Which share of Al replaced by Ga gives Al3InSb4 (P-43m) the wanted density

To find the share of Al replaced by Ga at which the density of Al3InSb4 (P-43m) is 4.974 g/cm³, within 0.050 g/cm³, I ran a series of calculations with PBEsol in VASP 6.6.1. Bear in mind that the calculations can be set up at 0, 33.3, 66.7 and 100 % and at no other settings.

My starting point was 100 %, and the result there was 5.598 g/cm³. With the first run at the very end of the range and its value too high, there was just one direction left to go. 33.3 % came next and gave 4.959 g/cm³. Since this lies within the tolerance, the search was complete after two runs.